### Searching crystals that contain oxygen for a wanted band gap

Out of 9 crystals that contain oxygen, which one has a band gap of 2.77 eV (within 0.10 eV)? To find out, we calculated the band gap for the candidates one after the other, using rev-vdW-DF2 in Quantum ESPRESSO 7.5.

From earlier calculations we already know the mean nearest-neighbour distance for every candidate. These values are shown here:

| candidate | structure | mean nearest-neighbour distance (Å) |
|---|---|---|
| Mg2H2O3 | P-3m1 | 1.450 |
| NaPO3 | R3m | 1.662 |
| CdCuSn2O4 | P4mm | 2.137 |
| NiSO | R3m | 2.046 |
| ZnPb2O3 | P4/nmm | 2.226 |
| As4SeO | Pc | 2.281 |
| Ge2O3 | R-3 | 1.927 |
| PtTeO | P3m1 | 2.424 |
| TiGeO4 | P-4m2 | 1.857 |

Earlier results for crystals that contain oxygen show that those with a larger mean nearest-neighbour distance mostly have a smaller band gap. We used this to guide which candidate to try.

First we calculated As4SeO: 0.00 eV. This is lower than we want, so we went to NaPO3, whose mean nearest-neighbour distance of 1.662 Å is smaller. We get 2.73 eV. So this is the crystal we were looking for.